## Finding a crystal with a given Debye temperature among crystals of space group P4mm that contain rhodium

I wanted to find which of 9 crystals of space group P4mm that contain rhodium has a Debye temperature of 391.8 K, within 6.0 K, calculating the Debye temperature for one candidate at a time with PBEsol in VASP 6.6.1. The mean nearest-neighbour distance of each candidate is known from earlier calculations and is listed below.

```json
[
  {"candidate": "TiAlRhRu", "mean nearest-neighbour distance (Å)": 2.59},
  {"candidate": "TiAlCoRh", "mean nearest-neighbour distance (Å)": 2.53},
  {"candidate": "Al3NiRhIr", "mean nearest-neighbour distance (Å)": 2.54},
  {"candidate": "Al3NiRhRu", "mean nearest-neighbour distance (Å)": 2.53},
  {"candidate": "Al3PtRhIr", "mean nearest-neighbour distance (Å)": 2.60},
  {"candidate": "Al4CoRh2Ru", "mean nearest-neighbour distance (Å)": 2.53},
  {"candidate": "Al3CoNiRh", "mean nearest-neighbour distance (Å)": 2.49},
  {"candidate": "NbAlRhRu", "mean nearest-neighbour distance (Å)": 2.60},
  {"candidate": "TaAl3Rh2", "mean nearest-neighbour distance (Å)": 2.56}
]
```

I guide the choice by a trend seen in earlier results for crystals of space group P4mm that contain rhodium: those with a larger mean nearest-neighbour distance mostly have a lower Debye temperature.

1. My first calculation was for TiAlCoRh. It gave 446.4 K.
2. To bring the value down, I picked TaAl3Rh2, with a larger mean nearest-neighbour distance (2.56 Å), and got 392.5 K.

That matches the target of 391.8 K within the tolerance, so this is the crystal I was after.